### Screening crystals that contain caesium for a target effective electron mass

Question: which of 8 crystals that contain caesium has an effective electron mass of 0.445 mₑ, within 0.006 mₑ? The effective electron mass is calculated for one candidate at a time with revPBE in GPAW. The crystal structures had been relaxed with PBE before these calculations.

Below are the candidates with their band gap, obtained in earlier calculations.

| candidate | band gap (eV) |
|---|---|
| CsLiSO (P3m1) | 1.052 |
| CsTl3Pb4Br12 (Pm) | 2.767 |
| Cs4TeSe5 (Cm) | 0.836 |
| Cs2Se3 (Cmc2_1) | 0.839 |
| Cs2SnI4Br2 (I4/mmm) | 0.501 |
| Cs2Te3 (Cmc2_1) | 0.564 |
| CsTlPb2Br6 (Pmn2_1) | 2.863 |
| Cs4Te5Se (Cm) | 0.525 |

Among crystals that contain caesium, a larger band gap has mostly gone with a larger effective electron mass in earlier results, and the search uses this as a guide.

1. Cs2Se3 was calculated first and gives 0.564 mₑ.
2. Next, Cs4Te5Se, picked for its smaller band gap of 0.525 eV because the last value was too high. It returns 0.443 mₑ.

The crystal meets the requirement, so no further candidates are checked. Total: two runs.